## Searching among crystals that contain niobium for a crystal with a set longitudinal speed of sound

Goal: one of 10 crystals that contain niobium with a longitudinal speed of sound of 5.46 km/s, within 0.08 km/s. Candidates are calculated singly with MACE-MPA-0 in MACE. I list below the known mean nearest-neighbour distance of the candidates, as obtained in earlier calculations.

```
candidate  structure  mean nearest-neighbour distance (Å)
YNbSi2O8       I-4m2                               1.7395
Hf3NbO8         Cmmm                               2.1840
NbAlMo          P3m1                               2.7317
TaNbAl6         Cmmm                               2.6647
TaNbSe5         C2/m                               2.4968
Nb3V3S8           Pm                               2.4033
ZrNbGe2O8      I-4m2                               1.8310
HfNb3C4         Pmmn                               2.2555
NbVNi6          C2/m                               2.5317
NbW             Cmmm                               2.7938
```

In earlier results for crystals that contain niobium, the longitudinal speed of sound mostly went down when the mean nearest-neighbour distance went up. This guides the search.

The first candidate is NbVNi6, with a longitudinal speed of sound of 6.34 km/s. The result is above the target. Next is NbAlMo, with a larger mean nearest-neighbour distance of 2.7317 Å, which gives 6.00 km/s. Above the target. A crystal with a larger mean nearest-neighbour distance comes next, NbW with 2.7938 Å, giving 5.46 km/s. This is the crystal I was looking for, so the search ends here.